Searching crystals of space group I4/mmm that contain sulfur for a target volume per atom

Which of 16 crystals of space group I4/mmm that contain sulfur has a volume per atom of 27.2 Å³, within 0.3 Å³? We calculate the volume per atom candidate by candidate with PBE in VASP. Each candidate comes with a known mean atomic mass, as listed here:

| candidate | mean atomic mass (u) |
|---|---|
| Cd3SnS4 | 73.0 |
| Hf2SnS2 | 108.0 |
| SnPb2S3 | 104.9 |
| SnPb3S4 | 108.6 |
| Be2CdS2 | 38.9 |
| Mg4S | 25.9 |
| SiS3 | 31.1 |
| InGe3S2 | 66.1 |
| Sn2SeS3 | 68.8 |
| CaS3 | 34.1 |
| CdS2O2 | 41.7 |
| MgCd3S4 | 61.2 |
| PbS | 119.6 |
| Zn2BeS2O | 36.6 |
| K4SBr2 | 49.8 |
| Ge5S | 65.9 |

For crystals of space group I4/mmm that contain sulfur, earlier results link a higher mean atomic mass with a larger volume per atom in most cases. The next choice relies on this.

The search opens with SnPb3S4. Its volume per atom is 26.6 Å³. Since the result is too low, we go to a higher mean atomic mass: PbS, at 119.6 u, gives 27.1 Å³. The value meets the target of 27.2 Å³ within the tolerance, so this crystal is the one we want.